For Ni8Si7Ge (Pm), the mean nearest-neighbour distance should reach 2.283 Å, within 0.001 Å. The biaxial strain in the (100) plane needed is found with MACE-MPA-0 in MACE. The choice is limited to -2, -1, 0, +1 and +2 %, since runs are possible only there.

The first result, at +1 %, is 2.298 Å. The value so far is too high. Since stretching a crystal usually moves its atoms apart, the next setting is -1 %, which gives 2.286 Å. The target is still further on, so -2 % comes next. It gives 2.281 Å. The search ends without a match. Settings -2 % and -1 % are neighbours whose results enclose 2.283 Å, yet both miss the tolerance. The best available is -2 % (2.281 Å), and interpolating between the two gives about -1.6 %.

The following table gives every run in the sequence in which it was carried out.

```
strain (%)  mean nearest-neighbour distance (Å)
1                                         2.298
-1                                        2.286
-2                                        2.281
```